Target volume per atom: a search through crystals that contain arsenic

Of 15 crystals that contain arsenic, one was sought with a volume per atom of 18.99 Å³, within 0.40 Å³. The volume per atom was calculated candidate by candidate, using HSE06 in VASP. Candidates, with their mean atomic mass already known:

```
candidate              mean atomic mass (u)
MgSnAs2 (I-42d)                       73.21
Sc6AsN5 (P31m)                        34.56
NaBeAs (P6_3/mmc)                     35.64
CuAsN2 (I-42d)                        41.62
CdGeAs2 (I-42d)                       83.72
GaInAsP (P222_1)                      72.61
Ca8Bi3AsO2 (Amm2)                     75.32
Mg2ZnAs2 (P3m1)                       52.77
CaSiAs2 (I-42d)                       54.50
MgHgGe2As4 (I-4)                      83.73
Al4Sb2AsP (Cm)                        57.17
CdSiSbAs (I2_12_12_1)                 84.29
Al4GaAs3P2 (I-4m2)                    46.44
Ga3InAs4 (P-43m)                      77.96
ZnSiAsP (P-4)                         49.84
```

Among crystals that contain arsenic, a higher mean atomic mass had mostly gone with a larger volume per atom in earlier results. The search was steered by this. The first crystal calculated was Ca8Bi3AsO2, with a result of 25.83 Å³. To bring the value down toward the target, a lower mean atomic mass was tried: Al4GaAs3P2, at 46.44 u, which gave 21.82 Å³. Result too high. Moved to a lower mean atomic mass with NaBeAs (35.64 u): 18.71 Å³. That matched the target of 18.99 Å³ within the tolerance, and the search among crystals stopped here.